The task is to find, among 13 crystals that contain zinc, a crystal whose band gap is 2.514 eV within 0.100 eV. Each candidate is computed in turn with HSE06 in VASP. Structural relaxation was not part of these runs: it had been done before with r2SCAN. The table gives the known mean atomic mass of the candidates.

```
candidate    structure  mean atomic mass (u)
ScZn4AlO7     P6_3/mmc                 34.27
Zn2SeS            P3m1                 60.45
Ca3ZnO4           Cmmm                 31.20
Mg2ZnCdTe4        P3m1                 92.10
Zn2CdHg2Te5       Imm2                128.23
MgZn7Se2S6        P3m1                 52.02
MgZnS2          P4/mmm                 38.45
V2Zn2O7           C2/m                 31.33
Mg3ZnTe4          Cmmm                 81.09
ZnGeN2          Pna2_1                 41.51
ZnSnTe2          P-3m1                109.82
KZnBi           P4/nmm                104.49
ZnSnAs2          P-4m2                 83.48
```

Among crystals that contain zinc, earlier results show that the band gap is mostly smaller where the mean atomic mass is higher. This rule guides the search.

We begin with Mg3ZnTe4 and obtain 0.830 eV.

As the value falls short of the target, the next candidate should have a lower mean atomic mass. This is ZnGeN2, at 41.51 u, which gives 3.258 eV.

A straight line through the last two results puts the target at a mean atomic mass of about 53.64 u. Of the remaining candidates, MgZn7Se2S6 (52.02 u) comes nearest and gives 2.764 eV.

Drawing a straight line through the last two points suggests a mean atomic mass of roughly 57.34 u. We take Zn2SeS, with 60.45 u, and obtain 2.646 eV.

Taken together, the results so far and the rule that guided the search place the wanted crystal at a mean atomic mass between 60.45 u and 81.09 u. None of the untried candidates falls in that interval, so the search ends here without a match. The closest result was that of Zn2SeS, at 2.646 eV.